## Finding the biaxial strain in the (001) plane at which SiGe3Sn2N8 (C2) reaches a given density

Consider SiGe3Sn2N8 (C2). Calculations with PBE in VASP are used to find the biaxial strain in the (001) plane at which its density equals 5.49 g/cm³, to within 0.01 g/cm³. Only the settings 0, +1.2, +2.4 and +3.6 % are open to calculation, so the search proceeds over this list alone.

Starting at +3.6 %, we find 5.41 g/cm³.

So far the value is too low. Since stretching a crystal usually lowers its density, the next setting should lie on the side that corrects this, and we therefore try +2.4 %, which gives 5.49 g/cm³. Since this is close enough to the target of 5.49 g/cm³, no further runs are needed.